**Finding the biaxial strain in the (100) plane that gives W4TeSe6S (Cm) a chosen band gap**

The target is a band gap of 0.891 eV for W4TeSe6S (Cm), within 0.005 eV, and the variable to adjust is the biaxial strain in the (100) plane. Each run was a calculation with rev-vdW-DF2 in VASP. For this part of the report, the only settings that could be modelled were -2.25, -1.5, -0.75 and 0 %.

Starting at 0 % gives a value of 0.827 eV.

The first run used the setting at one end of the available range, and the value it gave was too low. This meant that only the settings on one side of it were left to try, so the next run used -0.75 %, which gave 0.859 eV.

A linear estimate based on the last two runs gives about -1.50 %. The nearest available setting is -1.5 %, and there the result is 0.890 eV.

Since this is within the tolerance, the search stopped at this point, having taken three runs.